The volume per atom of YAl3O6 (R3) depends on the strain along [0001] under uniaxial stress, and WC runs in SIESTA 5.4.2 are used to find where it reaches 9.82 Å³, within 0.01 Å³. Runs are available only at the following settings: 0, +0.75, +1.5 and +2.25 %.

At 0 %, the first run yields 9.68 Å³. The current value is too low. Since stretching a crystal usually gives it more volume, the next run uses +0.75 %, which gives 9.73 Å³. A straight line through the last two runs reaches the target at about +2.10 %. The nearest available setting is +2.25 %, which gives 9.82 Å³. The target of 9.82 Å³ is met within the tolerance after three runs.